## Setting the ionisation energy of GaSe (single layer) through the biaxial strain in its plane

This workflow searches for the biaxial strain in its plane that brings the ionisation energy of GaSe (single layer) to 5.88 eV (tolerance 0.01 eV). Each run is a PBEsol calculation in GPAW 26.7.0. Runs are possible at -0.8, 0, +0.8 and +1.6 % and at no other setting.

A first calculation at +1.6 % returns 5.80 eV. With the first run at the limit of the range giving too low a value, the remaining settings all lie on one side of it. Of these, +0.8 % is taken next. The result is 5.84 eV. Drawing a straight line through the two most recent points suggests about 0.00 %. The closest setting that can be used is 0 %, yielding 5.88 eV. As this falls within the tolerance, the search is complete after three runs.

All runs from this workflow are summarised in the following table, in order of execution.

```
strain (%)  ionisation energy (eV)
1.6                           5.80
0.8                           5.84
0                             5.88
```